This section looks for an effective electron mass of 0.606 mₑ, to within 0.020 mₑ, among 12 crystals of three elements. The effective electron mass of each candidate is computed separately with r2SCAN in VASP 6.6.1.

The following table gives each candidate with its minimum direct gap, taken from earlier calculations.

```
candidate  structure  minimum direct gap (eV)
MgCd2Se3       I-4m2                      1.7
Lu2Zr2O7       Fd-3m                      2.9
WSnO4           Pnna                      1.4
Mg5Zn2Se7       Immm                      1.0
Si3GeO8         C2/m                      4.8
AlIn3N4           Cm                      0.7
CaMgS2        P4/mmm                      3.0
Zn3Se2S        I-4m2                      2.1
SiGeO4            Pc                      5.1
GaAuS2         I-42d                      0.3
Cd4Se3S        P-43m                      1.1
Ge3SnO8         C2/m                      2.0
```

For crystals of three elements, earlier results indicate that the effective electron mass is mostly larger where the minimum direct gap is larger. The choice of candidates follows this.

1. The first candidate is MgCd2Se3, with an effective electron mass of 0.144 mₑ.
2. Being below the target, this calls for a larger minimum direct gap. Lu2Zr2O7, at 2.9 eV, gives 0.598 mₑ.

This result lies within the tolerance, so this crystal is the one looked for.